# Searching among crystals of space group P4/mmm for a prescribed density

Which of 10 crystals of space group P4/mmm has a density of 6.285 g/cm³, within 0.200 g/cm³? Calculations with PET-OMat-S in UPET answer this, one candidate at a time. The table below lists the mean atomic mass, already known, for each of the candidates.

| candidate | mean atomic mass (u) |
|---|---|
| Ba2VInO6 | 53.6 |
| MnFe3Pt2 | 102.1 |
| TbGa5Co | 80.9 |
| NiCu5 | 62.7 |
| Al10Ni3Rh2 | 43.4 |
| Mn2AlCo4Ge | 55.7 |
| CoMo | 77.4 |
| Hf2Fe4SnC | 88.9 |
| Nb2Cu | 83.1 |
| Al3AuRu2 | 80.0 |

For crystals of space group P4/mmm, earlier results suggest a simple guide: a higher mean atomic mass usually comes with a higher density. The choice of candidates follows this rule. A first calculation, for Nb2Cu, gives 7.551 g/cm³. As the last result is too high, we move to CoMo, whose mean atomic mass is lower at 77.4 u, and obtain 9.658 g/cm³. Contrary to the rule of thumb, CoMo takes the result further from the target, which shows that the mean atomic mass is not the only factor at work. We continue the search all the same. Since the result exceeds the target, we turn to a lower mean atomic mass and take Ba2VInO6, with 53.6 u, which gives 6.251 g/cm³. That agrees with 6.285 g/cm³ within the tolerance, so this crystal is the one we were looking for.